The task: find the pressure that gives K2GaAgH6 (Fm-3m) a mean nearest-neighbour distance of 1.98 Å, within 0.01 Å. We use PBEsol in GPAW. Only the settings 0, 3, 6 and 9 GPa are available for a run, and the search stays within them.

We start at 0 GPa and obtain 2.06 Å.
The current result is too high. Since pressure usually brings the atoms closer together, the next run moves to 3 GPa, which gives 2.03 Å.
A straight line through the last two runs reaches the target at about 8.0 GPa. The nearest available setting is 9 GPa, and it gives 1.98 Å.
This lies within the tolerance, so the search stops after three runs.

All runs from the steps above appear in the table below, in the sequence in which they take place.

| pressure (GPa) | mean nearest-neighbour distance (Å) |
|---|---|
| 0 | 2.06 |
| 3 | 2.03 |
| 9 | 1.98 |